To see where the density of NiPtSi (P6_3/mmc) comes to 12.96 g/cm³ within 0.03 g/cm³, I varied the pressure and calculated each case with PET-OMAD-S in UPET. Any run I do has to be at one of 0, 2.5, 5, 7.5 and 10 GPa, as no other settings are possible.

I started at 0 GPa and got 12.58 g/cm³.

The value so far was too low. Since pressure raises the density, I knew which side to go to, and the next run at 2.5 GPa gave 12.72 g/cm³.

Following a straight line through the last two results, I expected the target near 6.8 GPa. So I tried 7.5 GPa, the nearest setting, and got 12.98 g/cm³.

Close enough to the target, so I stopped here.